The question is which of 11 crystals of space group R3 has a minimum optical phonon frequency of 140 cm⁻¹, within 4 cm⁻¹. The minimum optical phonon frequency is calculated for one candidate at a time with r2SCAN in VASP. Listed below is the mean nearest-neighbour distance of every candidate, as obtained in earlier calculations.

| candidate | mean nearest-neighbour distance (Å) |
|---|---|
| Ag3SI | 2.639 |
| Ag3SCl | 2.544 |
| Co3PdSi4 | 2.329 |
| Co3NiSi4 | 2.303 |
| Ag3SBr | 2.583 |
| Si7Sn | 2.371 |
| Co3IrSi3Ge | 2.341 |
| Co3PtSi4 | 2.340 |
| Co3IrSi4 | 2.323 |
| TiPbBi2O6 | 2.099 |
| Si7Ge | 2.355 |

In earlier results for crystals of space group R3, the minimum optical phonon frequency is mostly lower where the mean nearest-neighbour distance is larger. This is used to choose the next candidate.

The first candidate is Co3NiSi4, with a minimum optical phonon frequency of 193 cm⁻¹.

Since the result is above the target, the next candidate has a larger mean nearest-neighbour distance. The choice is Ag3SCl (2.544 Å), which gives 48 cm⁻¹.

Linear estimation from the last two results suggests a mean nearest-neighbour distance of about 2.391 Å. With 2.371 Å, Si7Sn is the nearest candidate left. It yields 110 cm⁻¹.

From a linear estimate through the last two results, the target lies near a mean nearest-neighbour distance of 2.287 Å. The closest remaining candidate is Co3IrSi4, at 2.323 Å, which gives 148 cm⁻¹.

According to a straight line through the last two points, a mean nearest-neighbour distance of about 2.333 Å should meet the target. The closest remaining choice, Co3PdSi4 at 2.329 Å, gives 142 cm⁻¹.

Thus the crystal being looked for is found after five runs.